Target: a band gap of 0.916 eV, within 0.030 eV, among 12 crystals that contain selenium. Candidates are computed one by one using TASK in GPAW 26.7.0. All crystal structures had been relaxed with r2SCAN+rVV10 before these calculations.

Known values of the mean atomic mass for the candidates:

| candidate | mean atomic mass (u) |
|---|---|
| WSe2 (P6_3/mmc) | 113.93 |
| Sn3Sb6Te11Se (Cm) | 122.35 |
| SnSb2TeSe3 (P1) | 103.82 |
| Sn3Sb6Te7Se5 (P1) | 113.08 |
| Ge7SnSe8 (Cm) | 78.68 |
| Sn2TeSe (Pmn2_1) | 111.00 |
| NiPSe3 (R-3) | 65.32 |
| W4Te7Se (Pm) | 142.29 |
| Ge5Sn3Se8 (P1) | 84.44 |
| GeSn3Se4 (Cmc2_1) | 93.08 |
| GeSe (Pnma) | 75.80 |
| PbSe (P4/nmm) | 143.09 |

Following earlier results for crystals that contain selenium, in which a higher mean atomic mass mostly came with a smaller band gap, the choice is made accordingly.

First up is GeSn3Se4: 1.414 eV. Too high. Next is Sn3Sb6Te11Se, with the higher mean atomic mass of 122.35 u, giving 0.604 eV. A linear estimate from the last two results points to a mean atomic mass near 111.08 u, so we take Sn2TeSe (111.00 u), the nearest remaining, and get 0.923 eV. That is within tolerance. This crystal is the one looked for, and the search ends.